Ni2Pt2SiGe3 (Pm): adjusting biaxial strain in the (001) plane to reach a set mean nearest-neighbour distance

Goal: a mean nearest-neighbour distance of 2.3821 Å (within 0.0008 Å) for Ni2Pt2SiGe3 (Pm), reached by changing the biaxial strain in the (001) plane. Calculations were done with MACE-MPA-0 in MACE 0.3.16. Only the settings -2, -1, 0, +1 and +2 % were available for the runs.

Starting at 0 %, we obtained 2.3857 Å. Because stretching a crystal usually moves its atoms apart and the last result was too high, the next setting followed directly: −1 %. Its run gave 2.3817 Å. This was within the tolerance, so the search ended after two runs. Interpolated between the runs, exactly 2.3821 Å would be reached at about −0.90 %.